Picking a crystal by its bulk modulus from crystals that contain lead

In this exercise I search 16 crystals that contain lead for a bulk modulus of 83.45 GPa, within 5.00 GPa, calculating one candidate at a time with PBE in the unnamed code. From earlier calculations I already know the formation energy of every candidate:

| candidate | structure | formation energy (eV/atom) |
|---|---|---|
| ZrTiPb2O6 | P4/mmm | -2.3346 |
| Si2GePb3C6 | P31m | 0.9037 |
| SrSn2PbO6 | Fm-3m | -1.7356 |
| Pb4TeSeO2 | P2/m | -0.5882 |
| Ba4ZrHf2PbO12 | I4/mmm | -2.9010 |
| SrTi2PbO6 | Pmm2 | -2.7267 |
| Ge3PbO8 | Cmmm | -1.3112 |
| Lu3PbS4 | Pm-3m | -1.3496 |
| Pb4TeSeSO | P2/m | -0.5024 |
| HfTiPb2O6 | P4/mmm | -2.3596 |
| Ba2TiPbO6 | P4/mmm | -2.3408 |
| Sr2MgNb2PbO9 | P-3m1 | -2.6369 |
| Pb6Te2SeS3 | C2/m | -0.4901 |
| PbTiO3 | cubic perovskite | -2.2729 |
| Ca2MgGe2Pb | P-4m2 | -0.2771 |
| CdPb4Te2Se3 | Cm | -0.4677 |

For crystals that contain lead, a higher formation energy has mostly gone with a lower bulk modulus in earlier results, and this guides my choice. I start with Ba2TiPbO6. The calculation gives 122.36 GPa. I need a lower value, so I go to a crystal with a higher formation energy. For Lu3PbS4, with -1.3496 eV/atom, I get 81.71 GPa. This is the crystal I was after, which ends the search.